The question is at which thickness of a hydrogen-capped film with (110) faces the electron affinity of SiGe (zinc blende) reaches 2.82 eV, to within 0.04 eV. We answer it by calculation with WC in SIESTA. Before these calculations, the structures had been relaxed with a different method, PBE. We should keep in mind that runs can only be made at the following settings: 4, 9.9, 15.9 and 21.8 Å.

We begin at 21.8 Å and obtain 3.60 eV. With the first run at one end of the range and its value too high, there is only one direction left to search. 9.9 Å comes next and yields 3.39 eV. We are closer, though not yet there. Continuing to 4 Å, we find 2.82 eV. This result is within the tolerance, so the search is finished.

For reference, all of these runs are collected here in the order they were carried out.

```
thickness (Å)  electron affinity (eV)
21.8                             3.60
9.9                              3.39
4                                2.82
```